This search looked for the biaxial strain in the (111) plane that brought the minimum direct gap of CaF2 (fluorite) to 7.446 eV, within 0.010 eV, using PBE+D3 calculations in CP2K 2026.2. No runs were possible at settings other than -1, 0, +1 and +2 %.

A first run was made at 0 %, giving 7.424 eV. The result lay below the target, and a second point was needed to find the direction. At +2 % the value was 7.276 eV. Reversing direction, the next run was made at -1 %, giving 7.474 eV. The search closed with no setting inside the tolerance. The results for -1 % and 0 %, two neighbouring settings, lay on either side of 7.446 eV. Of these, 0 % was closer, giving 7.424 eV. A linear estimate put the target at roughly -0.4 %.